### Data on crystals of two elements: selection by mean nearest-neighbour distance

A crystal with a mean nearest-neighbour distance of 3.14 Å, to within 0.04 Å, is to be found among 10 crystals of two elements. Each candidate is calculated in turn with PBE+D3(BJ) in VASP. The candidates are listed below together with their known mean atomic mass.

```
candidate    structure  mean atomic mass (u)
SnF4            I4/mmm                    39
CsI3            I4/mmm                   128
HgS        zinc blende                   116
SnCl4           I4/mmm                    52
LuAu         CsCl type                   186
NaI               Cmmm                    75
Se7S                Cm                    73
AuI           P4_2/ncm                   162
InSn              C2/m                   117
TiS2             P-3m1                    37
```

Earlier results for crystals of two elements show that those with a higher mean atomic mass mostly have a larger mean nearest-neighbour distance. This was used to guide the choice of candidates. The search begins with CsI3, which gives 3.53 Å. Since the value is too high, a candidate with a lower mean atomic mass is chosen. NaI (75 u) gives 3.15 Å. The target 3.14 Å is thereby met, so this crystal was taken as the one looked for.